Finding the biaxial strain in the (001) plane at which InBP2 (P-4m2) reaches a target volume per atom

The aim is to find the biaxial strain in the (001) plane at which the volume per atom of InBP2 (P-4m2) equals 18.018 Å³ to within 0.020 Å³. I use SevenNet-0 calculations carried out with SevenNet. For this question I was limited to 0, +1, +2 and +3 %.

At +1 %, the first calculation yields 17.785 Å³.

At this point my result was too low. It is known that stretching a crystal usually gives it more volume, so the next setting I chose was +2 %, and it yielded 17.914 Å³.

Drawing a straight line through the two most recent results, I place the target at about +2.8 %. The calculation at +3 %, the closest setting available, yields 18.030 Å³.

This is close enough to 18.018 Å³ to meet the tolerance, and I stopped there.

The following table collects these runs in the order I made them.

```
strain (%)  volume per atom (Å³)
1                         17.785
2                         17.914
3                         18.030
```